**Finding the pressure that gives ScAl2InN4 (P3m1) a target lattice parameter c**

At which pressure does the lattice parameter c of ScAl2InN4 (P3m1) reach 10.629 Å, within 0.004 Å? Calculations with MACE-MPA-0+D3(BJ) in MACE 0.3.16 answer this. Only the settings 0, 1.5, 3 and 4.5 GPa are available for runs.

At 4.5 GPa, the first calculation gives 10.571 Å.
The value is too low, and pressure usually shortens the lattice parameters. The next setting is therefore 3 GPa, with a result of 10.600 Å.
The last two runs give a linear estimate of about 1.5 GPa, so the next run is at 1.5 GPa, the nearest available setting. It gives 10.629 Å.
With this result inside the tolerance, the search for 10.629 Å is complete.